**Band gap of Si3SnO8 (C2/m) as a function of biaxial strain in the (100) plane, and where it meets the target**

For Si3SnO8 (C2/m), the aim is to find the biaxial strain in the (100) plane at which the band gap becomes 2.99 eV, within 0.01 eV. This was done with WC, using SIESTA 5.4.2. Keep in mind that we can run it at -0.5, 0, +0.5 and +1 %, and at no other setting.

At 0 %, the first calculation gave 2.89 eV. That is too low, and from one run alone it isn't clear which way to go, so the second run was at −0.5 %. It gave 2.98 eV. This result is close enough to 2.99 eV, so no further runs are needed. The search took two runs in total.